For AuBr (P4_2/ncm), the aim is an electron affinity of 3.524 eV, within 0.020 eV. The question is what number of layers gets there, and r2SCAN+D3(BJ) calculations in the unnamed code answer it. Runs are possible at 1, 2, 3 and 5 layers, and at no other settings.

A first calculation is made at 2 layers. It returns 3.449 eV.

The value is below the target. With a single point the direction is unclear, so the next run is at 5 layers, giving 3.575 eV.

One result at 2 layers is on one side of the target, one at 5 layers on the other. A run at 3 layers in between gives 3.528 eV.

Close enough: the search is complete.